### Search among films with (110) faces for a target ionisation energy

Among 13 films with (110) faces, I searched for one whose ionisation energy equals 8.0 eV to within 0.2 eV, using LDA calculations in SIESTA, one candidate at a time. Prior to these calculations, the crystal structures were relaxed with PBE.

The band gap of each candidate is known from earlier calculations and is listed below.

| candidate | crystal structure | film | band gap (eV) |
|---|---|---|---|
| YScN2(110) | P4/mmm | 4.7 Å | 0.283 |
| SnTe(110) | rock salt | 9.0 Å | 0.596 |
| SiGe2Sn(110) | I-42d | 8.3 Å, H-capped | 0.985 |
| In2Ge2O7(110) | C2/m | 16.0 Å | 1.258 |
| HfSiO4(110) | I4_1/amd | 9.4 Å | 4.189 |
| HfC(110) | zinc blende | 7.1 Å | 0.319 |
| GeSn(110) | zinc blende | 11.0 Å, H-capped | 0.245 |
| GaSb(110) | zinc blende | 8.8 Å | 0.523 |
| ZrHfO4(110) | I4_1/a | 5.4 Å | 2.814 |
| Mg7Zn2O9(110) | – | 14 Å, Zn at the surface | 1.192 |
| SiC(110) | zinc blende | 9.3 Å, H-capped | 1.983 |
| Pb6Te2SeS3(110) | P2/m | 3.8 Å | 0.280 |
| Sc4AlN5(110) | I4/mmm | 4.5 Å | 0.677 |

I picked the next candidate using a trend seen in earlier results for films with (110) faces, where those with a larger band gap mostly also have a higher ionisation energy.

The first candidate is ZrHfO4(110), whose ionisation energy comes out as 5.7 eV. To raise the result, I turned to HfSiO4(110), which has a larger band gap of 4.189 eV. Its result is 8.1 eV. This crystal is therefore the one I was looking for.